This workflow searches 12 crystals of three elements for a mean nearest-neighbour distance of 2.6940 Å, accepting results within 0.0300 Å. Each candidate is calculated in turn with r2SCAN in VASP 6.6.1. The mean atomic mass of each candidate is already known and is listed below.

\begin{tabular}{lrr}
\hline
candidate & structure & mean atomic mass (u) \\
\hline
Si7GeC8 & Cm & 22.83 \\
Li3VO4 & I-42m & 16.97 \\
ZnCd4Se5 & I-4m2 & 90.99 \\
LiNO2 & Imm2 & 13.24 \\
Cu3BiTe4 & I-42m & 113.75 \\
NbAl5Ni2 & I4/mmm & 43.15 \\
SrAl2Se4 & Cccm & 65.35 \\
CsAu3Se2 & P-3m1 & 146.96 \\
Sn2SeS3 & R-3m & 68.76 \\
Zn2PbO4 & Cmmm & 57.42 \\
AlGaO3 & Cm & 28.94 \\
Co2PdS4 & spinel & 50.36 \\
\hline
\end{tabular}

Earlier results for crystals of three elements show that those with a higher mean atomic mass mostly have a larger mean nearest-neighbour distance, and this guides the choice of the next candidate.

For the first candidate, SrAl2Se4, the result is 2.5136 Å.

Too low. The next choice is ZnCd4Se5, whose mean atomic mass of 90.99 u is higher, and it yields 2.6021 Å.

A linear estimate from the last two results suggests a mean atomic mass of roughly 117.62 u. The nearest remaining candidate is Cu3BiTe4, at 113.75 u, which yields 2.6091 Å.

The result lies below the target. We therefore move to a higher mean atomic mass and try CsAu3Se2 (146.96 u), which gives 2.6806 Å.

The value is close enough to 2.6940 Å, so this is the crystal required.